Among 11 crystals that contain rubidium, we look for one whose maximum zone-centre phonon frequency without LO shift comes to 376.6 cm⁻¹, allowing 30.0 cm⁻¹ either way. We calculate the maximum zone-centre phonon frequency without LO shift with MACE-MPA-0 in MACE, one crystal at a time. Earlier calculations give us the volume per atom of every candidate. These values are collected in the following table.

```
candidate	structure	volume per atom (Å³)
RbLiNb2O6	R32	12.9
RbLiNb2O6	R3	17.0
RbScNb2O6	I-42m	12.8
RbKTa2O6	Amm2	13.4
Rb3Sb	P6_3/mmc	50.2
RbLiNb2S6	R32	22.0
RbSrLaTeO6	F-43m	16.0
RbVCl3	P6_3/mmc	26.7
Rb2PdCl4	P4/mmm	35.4
RbLiTa2O6	Pmm2	13.3
RbBiTe2	P6_3/mmc	40.0
```

Earlier calculations on crystals that contain rubidium show a trend that guides our choice: crystals of this kind with a larger volume per atom mostly have a lower maximum zone-centre phonon frequency without LO shift.

1. To begin, we calculate RbVCl3 and obtain a maximum zone-centre phonon frequency without LO shift of 255.9 cm⁻¹.
2. Since the value is too low, a crystal with a smaller volume per atom is chosen next. This is RbLiNb2S6, with 22.0 Å³, and it gives 390.3 cm⁻¹.

Because this result is within the tolerance, this crystal is the one we were looking for.